Among 11 films that contain lead, the aim is an ionisation energy of 6.3 eV (tolerance 0.1 eV). Candidates are calculated one by one using PBE in VASP 6.6.1. For each candidate, the mean nearest-neighbour distance is known from earlier calculations and is listed below.

| candidate | crystal structure | film | mean nearest-neighbour distance (Å) |
|---|---|---|---|
| Pb5Te4Se(100) | C2/m | 6.6 Å | 2.98 |
| Sn4PbSe5(100) | I4/mmm | 8.6 Å | 2.82 |
| K2Pb2SbP(11-20) | P3m1 | 6.7 Å | 2.98 |
| HfPbS3(010) | Pnma | 7.6 Å | 2.45 |
| Pb5SeS4(100) | Immm | 4.3 Å | 2.75 |
| SnPbTeSe(11-20) | R3m | 4.5 Å | 2.85 |
| Pb2TeS(11-20) | R-3m | 4.4 Å | 2.82 |
| Pb3SeS2(110) | I4/mmm | 12.2 Å | 2.82 |
| Pb2SeS(11-20) | R-3m | 4.3 Å | 2.76 |
| Pb6Se5S(010) | C2/m | 19.7 Å | 2.97 |
| MgPbSeS(11-20) | R3m | 8.1 Å | 2.56 |

Earlier results for films that contain lead show that a larger mean nearest-neighbour distance mostly goes with a lower ionisation energy, which guides the choice of candidates.

Starting with Pb5Te4Se(100), we obtain an ionisation energy of 4.6 eV.

To raise the result, the search moves to a smaller mean nearest-neighbour distance with MgPbSeS(11-20) (2.56 Å), which gives 5.2 eV.

The value is too low. Next comes HfPbS3(010), with a smaller mean nearest-neighbour distance of 2.45 Å, giving 6.3 eV.

No further candidates need to be examined, since this crystal meets the tolerance.